## The net spin moment per atom of crystals that contain platinum and the choice of a candidate

The search is for a crystal among 11 crystals that contain platinum whose net spin moment per atom is 0.84 μB, within 0.05 μB. Candidates are calculated one at a time with RPBE in VASP 6.6.1. The structures entering these calculations are those obtained earlier by relaxation with PBE. For each candidate the density of states near the Fermi level is already known from earlier work of this kind and appears in the table that follows.

```
candidate,structure,DOS within 0.2 eV of the Fermi level (states/eV per atom)
Mn2Fe2Ni5Pt,P4mm,0.981
Co4PdPt,R-3m,1.101
Ag2Pt3Ru5,Cmmm,1.449
MnFeNi4Pt2,C2/m,0.712
MnPt3,Cu3Au type,0.801
Ni3Pt,C2/c,1.571
CrCd2FePt2,R3m,0.722
Mn4PdPt,R-3m,0.802
Co2PdPt,Pmmm,1.185
FeNi4Pt2,R-3m,1.355
Ni4PdPt,R-3m,1.707
```

Since earlier results for crystals that contain platinum mostly pair a higher density of states near the Fermi level with a smaller net spin moment per atom, the candidates are chosen accordingly.

1. For Ni3Pt, the first candidate, the calculated net spin moment per atom is 0.59 μB.
2. This is too low, so a crystal with a lower density of states near the Fermi level comes next: Ag2Pt3Ru5, with a density of states near the Fermi level of 1.449 states/eV per atom. It gives 0.14 μB.
3. Against the rule of thumb, Ag2Pt3Ru5 moved the value away from the target. The density of states near the Fermi level alone does not decide the result, and the search continues. To raise the value, a crystal with a lower density of states near the Fermi level is needed. Co4PdPt, with 1.101 states/eV per atom, gives 1.37 μB.
4. The last two results, joined by a straight line, point to a density of states near the Fermi level of about 1.251 states/eV per atom. The next candidate is Co2PdPt, whose density of states near the Fermi level of 1.185 states/eV per atom comes closest, and it gives 1.14 μB.
5. A straight line through the last two results puts the target at a density of states near the Fermi level of about 1.295 states/eV per atom. Among the crystals left, FeNi4Pt2 comes nearest, with 1.355 states/eV per atom, and it gives 0.86 μB.

The value matches 0.84 μB within the tolerance, so this is the crystal sought.